Target: an electron affinity of 3.71 eV for MgZnO2 (Ama2), tolerance 0.01 eV. Variable: thickness of a film with (100) faces. Calculations: PBE in GPAW 26.7.0. Only the settings 4.9, 8.2, 11.5 and 14.8 Å can be run.

A first calculation at 14.8 Å returns 3.79 eV. First run at an extreme setting: value too high. Remaining settings are all on one side. Next run: 11.5 Å, result 3.74 eV. The last step went in the right direction but not far enough. The next run is at 8.2 Å, further on. It gives 3.71 eV. This is within tolerance of the target, and the search ends.